Target: an elastic constant C11 of 300.7 GPa ± 10.0 GPa, among 10 crystals of space group R-3m. Each elastic constant C11 is calculated individually with SevenNet-0 in SevenNet 0.13.0. The table lists the volume per atom of each candidate, taken from earlier calculations.

```json
[
  {"candidate": "ZnPbSe2", "volume per atom (Å³)": 24.305},
  {"candidate": "TaNb4N5", "volume per atom (Å³)": 11.152},
  {"candidate": "Ba4ZnCdSn2", "volume per atom (Å³)": 37.988},
  {"candidate": "ZrAlC2", "volume per atom (Å³)": 11.527},
  {"candidate": "InAg3O2", "volume per atom (Å³)": 18.475},
  {"candidate": "CdSnF4", "volume per atom (Å³)": 15.197},
  {"candidate": "WB3", "volume per atom (Å³)": 9.339},
  {"candidate": "TiCo2RuSi4", "volume per atom (Å³)": 12.519},
  {"candidate": "LiScF4", "volume per atom (Å³)": 11.459},
  {"candidate": "Ta3Mo2", "volume per atom (Å³)": 17.220}
]
```

The choice of candidate follows a trend seen in earlier results for crystals of space group R-3m: a larger volume per atom mostly comes with a lower elastic constant C11. For ZrAlC2, the first candidate, the calculated elastic constant C11 is 421.8 GPa. Above the target, so the search turns to a larger volume per atom. InAg3O2, at 18.475 Å³, yields 60.8 GPa. The last two results, on a straight line, reach the target at a volume per atom of about 13.858 Å³. We take CdSnF4 (15.197 Å³), the nearest remaining, and get 99.6 GPa. Below the target, so the search turns to a smaller volume per atom. TiCo2RuSi4, at 12.519 Å³, yields 299.9 GPa. This is the crystal the search was looking for.